The question here is at which strain along [100] under uniaxial stress the transverse strain of YGa2InO6 (Cm) reaches -0.3 %, within 0.1 %. We answer it with PET-OMAD-S calculations in UPET. Runs can be done at -2.4, -1.2, +1.2 and +2.4 %, but not at any setting in between or beyond.

Our starting point is -2.4 %, which gives 0.6 %.

So far the value is too high. Since a crystal that is stretched in one direction usually shrinks across it, the next setting to try is -1.2 %, which gives 0.3 %.

From a straight line through the two latest results, the target should be reached at about +1.2 %. Running at +1.2 %, the nearest option, gives -0.3 %.

That is close enough to the target of -0.3 %, so the search ends after three runs.